The aim is to find the pressure that brings the volume per atom of Li8HfO6 (R-3) to 8.117 Å³, with a tolerance of 0.040 Å³. Runs were done with PET-MAD-S 1.6 in UPET. Apart from 0, 3, 6, 9 and 12 GPa, no settings are accessible to the runs.

At 0 GPa, a value of 8.752 Å³ is obtained. The value so far is too high. Since pressure lowers the volume per atom, the next run uses 6 GPa, which gives 8.308 Å³. A straight line through the last two runs reaches the target at about 8.6 GPa. The nearest available setting is 9 GPa, which gives 8.121 Å³. This falls within the tolerance, so the search is complete after three runs.